Target: a strain normal to the plane of 1.1 % for CdZnS2 (P-4m2), within 0.2 %. Setting varied: biaxial strain in the (110) plane. Method: vdW-DF-cx in SIESTA 5.4.2. Values are available at -1.6, -0.8, +0.8 and +1.6 %. Other settings have no entries.

The search begins at −1.6 %, with a result of 2.3 %.

So far the result is too high. We know that a crystal that is stretched in a plane usually gets thinner across it. This points to −0.8 %, which gives 1.1 %. The run at −0.8 % gives 1.1 % and meets the target of 1.1 %. It took two runs in all.